**Finding the biaxial strain in the (110) plane for a target density in GeSe2 (I-42d)**

At which biaxial strain in the (110) plane does the density of GeSe2 (I-42d) reach 4.47 g/cm³, within 0.01 g/cm³? We answer this with PET-MAD-S 1.6 calculations in UPET. Runs are only possible at the settings -3, -1.5, 0, +1.5 and +3 %.

We start at −3 % and obtain 4.70 g/cm³. Stretching a crystal usually lowers its density. With the value so far too high, the search continues at −1.5 %, which yields 4.63 g/cm³.

A straight line through the last two runs reaches the target at about +1.9 %. The nearest available setting is +1.5 %, which gives 4.48 g/cm³. This meets the target of 4.47 g/cm³ within tolerance, and the search ends after three runs in total.